**Finding the biaxial strain in the (0001) plane that gives ZrCo6Si3Ge3 (P-6m2) a target volume per atom**

The target is a volume per atom of 12.680 Å³ for ZrCo6Si3Ge3 (P-6m2), with a tolerance of 0.020 Å³. We vary the biaxial strain in the (0001) plane and compute each setting with r2SCAN in VASP. We restrict the calculations to the settings 0, +0.8, +1.6 and +2.4 %, since the setup admits no others.

Starting at 0 %, we find 12.377 Å³. So far the value is too low. We know that stretching a crystal usually gives it more volume. The next run therefore uses +0.8 % and returns 12.522 Å³. The last two runs define a line that meets the target at roughly +1.67 %. We take the nearest setting, +1.6 %, and get 12.667 Å³. That meets the tolerance, so no further run is needed.

The table below lists all runs described above, in the order in which we make them.

| strain (%) | volume per atom (Å³) |
|---|---|
| 0 | 12.377 |
| 0.8 | 12.522 |
| 1.6 | 12.667 |